Finding the pressure at which Al2Cu5Pt (R-3m) reaches a target volume per atom

To find the pressure that brings the volume per atom of Al2Cu5Pt (R-3m) to 12.695 Å³ (tolerance 0.020 Å³), we ran a series of PBE calculations in VASP 6.6.1. Within this study, runs can be made at 0, 2, 4 and 6 GPa and at no other setting.

Starting from 0 GPa, we obtain 13.018 Å³. At this stage the result was too high. It is known that pressure lowers the volume per atom, so 2 GPa was chosen next, giving 12.848 Å³. A straight line through the last two runs reaches the target at about 3.8 GPa. The nearest available setting, 4 GPa, gives 12.689 Å³. Since this result is within the tolerance, no further runs were needed. In total, the search took three runs.